We calculate the formation energy of 12 crystals of space group P321 one after the other with PET-MAD-S 1.6 in UPET, until a value lies within 0.1000 eV/atom of −2.6683 eV/atom.

Values of volume per atom from earlier calculations are available for all candidates and are shown in the following table.

| candidate | volume per atom (Å³) |
|---|---|
| TaNbN2 | 11.47 |
| Li2GeF6 | 10.22 |
| InF3 | 17.64 |
| TaNbC2 | 12.22 |
| Na3Sc3Ag6As4P2 | 19.31 |
| Li2SiF6 | 9.63 |
| NbAl10W | 15.51 |
| Li2PbF6 | 11.85 |
| NaScAg2AsP | 18.98 |
| Zr3Hf3C4N2 | 12.46 |
| TaNbCN | 11.84 |
| Li2SnF6 | 11.25 |

Within crystals of space group P321, earlier results link a larger volume per atom to a higher formation energy in most cases. Candidates are chosen with this in mind.

For NaScAg2AsP, the first candidate, the formation energy comes out at −0.6354 eV/atom.

To bring the value down, Zr3Hf3C4N2 is chosen for its smaller volume per atom of 12.46 Å³. It yields −1.2482 eV/atom.

Too high. Next is Li2GeF6, whose volume per atom is smaller at 10.22 Å³. Result: −2.9835 eV/atom.

A linear estimate from the last two results points to a volume per atom near 10.63 Å³. The closest remaining candidate is Li2SnF6, at 11.25 Å³, with −2.9786 eV/atom.

That is too low, so a crystal with a larger volume per atom comes next: Li2PbF6, with a volume per atom of 11.85 Å³. It gives −2.6139 eV/atom.

This value matches the target of −2.6683 eV/atom within the tolerance, so the search ends with this crystal.